# Search over share of Zn replaced by Be for a given formation energy of Mg3Zn3Cd2S8 (Cmm2)

For Mg3Zn3Cd2S8 (Cmm2), we look for the share of Zn replaced by Be at which the formation energy equals −1.023 eV/atom within a tolerance of 0.001 eV/atom. The answer is found by running PET-OMat-S calculations in UPET at several settings. Runs can be carried out at 0, 33.3, 66.7 and 100 % and at no other settings.

The search begins at 0 %, where the result is −0.991 eV/atom. The search began at one end of the settings, where the result turned out too high. Only one direction was left open after that, and the following run, at 33.3 %, gave −1.007 eV/atom. From a straight line through the previous two points, the target should lie at about 67 %. The run at 66.7 %, the closest setting available, returns −1.020 eV/atom. That step moved toward the target without reaching it. Going further in the same direction, the run at 100 % gives −1.023 eV/atom. That result lies close enough to the target of −1.023 eV/atom, and no further runs were needed.